Screening crystals that contain silicon for a target minimum direct gap

Which of 12 crystals that contain silicon has a minimum direct gap of 4.43 eV, within 0.20 eV? We calculate the minimum direct gap one candidate at a time with r2SCAN in VASP. Before the calculations, the structures were relaxed using PBEsol.

We list the known mean atomic mass for each candidate here.

| candidate | mean atomic mass (u) |
|---|---|
| MgZnSi2O6 (Cm) | 24.18 |
| Si3Ge (P-3m1) | 39.22 |
| Zn4SiS6 (Cc) | 43.81 |
| HfSiGe2O8 (C2) | 39.99 |
| Mg2SiGeO6 (R3) | 24.53 |
| Si3Ge (Cm) | 39.22 |
| Si3CO8 (P3m1) | 18.69 |
| HfSiGeSnO8 (Imm2) | 43.83 |
| Hf2SiPbO8 (I-4m2) | 60.02 |
| LuY3Si6N8O6 (Cm) | 34.09 |
| Si2CO6 (C222) | 18.24 |
| ZrHf2SiO8 (Pmm2) | 50.36 |

Since earlier results for crystals that contain silicon mostly pair a higher mean atomic mass with a smaller minimum direct gap, we choose candidates accordingly.

1. We start with HfSiGeSnO8, which gives 2.70 eV.
2. Since the value falls short, we try LuY3Si6N8O6, whose mean atomic mass is lower at 34.09 u. It gives 3.91 eV.
3. The value is too low, and Mg2SiGeO6, having a lower mean atomic mass of 24.53 u, is therefore examined. It gives 5.53 eV.

The search closes here with no crystal found. Based on the results and the search rule, the wanted crystal should have a mean atomic mass between 24.53 u and 34.09 u. No remaining candidate lies there, and the nearest value came from LuY3Si6N8O6, with 3.91 eV.